The aim is to find the strain along [100] under uniaxial stress at which the volume per atom of Al2GaB2As5 (Imm2) reaches 18.430 Å³, within 0.020 Å³. Calculations with PBEsol in the unnamed plane-wave code are used to answer this. Calculations are available only at the settings -3, -2, -1 and 0 %.

At -1 %, the first calculation yields 18.658 Å³. The value so far is too high. Since stretching a crystal usually gives it more volume, the next run used -2 %, which gave 18.542 Å³. A straight line fitted to the previous two runs crosses the target at about -3.0 %. The next calculation uses the closest available setting, -3 %, and yields 18.423 Å³. This is close enough to the target of 18.430 Å³, and the search stops.